The question is at which thickness of a film with (001) faces the mean nearest-neighbour distance of CaSi (Cmcm) reaches 2.7233 Å, within 0.0008 Å. Calculations with PBEsol in VASP answer it. Runs are available only at 3.9, 5.8, 7.7 and 9.7 Å.

The first setting is 7.7 Å. It gives 2.7252 Å. This is too high. One run does not show which way to go, so a second run is made at 5.8 Å. It gives 2.7232 Å. This is within the tolerance of the target, so the search stops.